What biaxial strain in the (001) plane brings the volume per atom of LiPd (CsCl type) to 13.05 Å³? We accept anything within 0.02 Å³ and find it with r2SCAN calculations in GPAW 26.7.0. The list of possible settings is short: -1, 0, +1 and +2 %. Nothing outside that list can be run.

The first run is at 0 %, and it gives 13.09 Å³. Here the physics tells us where to go: stretching a crystal usually gives it more volume. Our value is too high, so we step to -1 % and get 13.00 Å³. We end up with -1 % and 0 %, two neighbouring settings whose results bracket 13.05 Å³ without either falling within the tolerance. The closer one is 0 %, at 13.09 Å³. A straight line between them crosses the target at about -0.4 %.